Identifying, among tantalum-doped crystals, a crystal with a specified substitution energy

The search covers 10 tantalum-doped crystals, of which one with a substitution energy of 1.5 eV, to within 0.1 eV, is required. Each candidate is calculated individually with MACE-MPA-0 in MACE. Earlier calculations provide the change in volume per atom for every candidate, as given in the following table.

| candidate | crystal structure | defect | change in volume (%) |
|---|---|---|---|
| Hf2Nb3WN6 | P3m1 | Ta-doped, cell of 48 atoms | 0.657 |
| Co | hcp | Ta-doped, cell of 36 atoms | 1.634 |
| Ca3VAs2C | P-6m2 | Ta-doped, cell of 28 atoms | 0.716 |
| ScAg | CsCl type | Ta-doped, cell of 32 atoms | -1.389 |
| Zr3CN2 | P-3m1 | Ta-doped, cell of 24 atoms | -1.256 |
| Ti3AlC | Pm-3m | Ta-doped, cell of 40 atoms | 0.242 |
| Hf2SiGeO8 | I-4 | Ta-doped, cell of 24 atoms | -1.291 |
| YNbB4 | Pmmm | Ta-doped, cell of 24 atoms | -0.287 |
| ZrSiC2 | P3m1 | Ta-doped, cell of 32 atoms | -1.024 |
| Zr2Ti3 | Cm | Ta-doped, cell of 30 atoms | 0.063 |

Earlier results for tantalum-doped crystals show that those with a larger change in volume per atom mostly have a lower substitution energy, and this guides the choice of candidates. For Ta-doped ScAg, the first candidate, the calculation yields 2.1 eV. Since the value exceeds the target, the next candidate should have a larger change in volume per atom. The choice falls on Ta-doped ZrSiC2 (-1.024 %), which gives -1.1 eV. Drawing a straight line through the two most recent results, the target corresponds to a change in volume per atom of approximately -1.321 %. The closest remaining candidate is Ta-doped Hf2SiGeO8, at -1.291 %, which gives 2.2 eV. The last two results, joined by a straight line, point to a change in volume per atom of about -1.234 %. This is best matched among the remaining candidates by Ta-doped Zr3CN2 (-1.256 %), for which the value is 1.6 eV. Accordingly, this is the crystal that was looked for, and no further candidates need be examined.